Tuning the lattice parameter c of LuYGa2O6 (I-42m) through the pressure

Using UPET 0.3.1 with PET-MAD-S 1.6, we search for the pressure at which the lattice parameter c of LuYGa2O6 (I-42m) comes to 7.5328 Å within 0.0030 Å. Runs can be carried out at 0, 2.5, 5, 7.5 and 10 GPa but not in between or beyond these settings.

At 7.5 GPa, the starting point, the result is 7.5467 Å. It is well established that pressure usually shortens the lattice parameters. With the current value too high, the sensible next choice is 10 GPa, and it yields 7.5326 Å. With the result inside the tolerance around the target of 7.5328 Å, the search is complete. Interpolated between the runs, the exact target of 7.5328 Å falls at approximately 9.96 GPa.